We sought the biaxial strain in the (110) plane at which the volume per atom of BN (zinc blende) reaches 5.79 Å³ to within 0.01 Å³, using GFN1-xTB calculations in tblite. Runs are available at -3, -2, -1 and 0 % and at no other settings.

The first run was performed at 0 % and gave 5.89 Å³.

The value obtained so far was too high. Since stretching a crystal usually gives it more volume, the next run used -1 %, which gave 5.79 Å³.

With this value inside the tolerance, the search was concluded.